The aim is to identify the biaxial strain in the (0001) plane for which the mean nearest-neighbour distance of In6SbAs2P3 (P31m) equals 2.5885 Å to within 0.0020 Å. This is addressed by calculations with UPET 0.3.1 at the PET-MAD-S 1.6 level. The set of settings for which runs are possible is limited to -2, -1, 0, +1 and +2 %.

The first calculation, at 0 %, gives 2.5978 Å.

It is known that stretching a crystal usually moves its atoms apart. With the value so far too high, −2 % was therefore calculated next, giving 2.5790 Å.

The last two runs define a straight line that meets the target near −1.0 %. The closest setting that can be used is −1 %, which gives 2.5883 Å.

Since the deviation from 2.5885 Å is within the tolerance, this setting was accepted and the search was terminated after three runs.